# Searching films with (100) faces for a crystal with the ionisation energy I need

Here 10 films with (100) faces are screened for an ionisation energy of 4.9 eV, with a tolerance of 0.1 eV, by calculating one candidate after the other with r2SCAN in the unnamed plane-wave code.

Here are the values of band gap for the candidates, all from earlier calculations:

| candidate | crystal structure | film | band gap (eV) |
|---|---|---|---|
| YSc4N5(100) | C2/m | 18.8 Å | 0.548 |
| Mg2InCuS4(100) | I-42m | 11.2 Å | 1.523 |
| CsRbO2(100) | Imm2 | 10.5 Å | 1.396 |
| PaSb2(100) | P4/nmm | 8.6 Å | 0.239 |
| BaCdPF(100) | P4/nmm | 6.6 Å | 1.056 |
| TiWO5(100) | Pmn2_1 | 9.4 Å | 1.511 |
| SrS3(100) | Aea2 | 6.7 Å | 1.471 |
| Sn2Te5(100) | C2/m | 11.7 Å | 0.997 |
| HfGeO4(100) | Cmmm | 13.2 Å | 1.788 |
| ZnHg2TeS2(100) | Imm2 | 4.3 Å | 1.926 |

For films with (100) faces, earlier results show that the ionisation energy is mostly higher where the band gap is larger, so the search follows that trend. The search begins with YSc4N5(100), for which the ionisation energy is 3.9 eV. As the result lies below the target, the search continues with Sn2Te5(100), where the band gap is larger at 0.997 eV, and obtains 4.8 eV. Since this meets the target value 4.9 eV, the search is finished.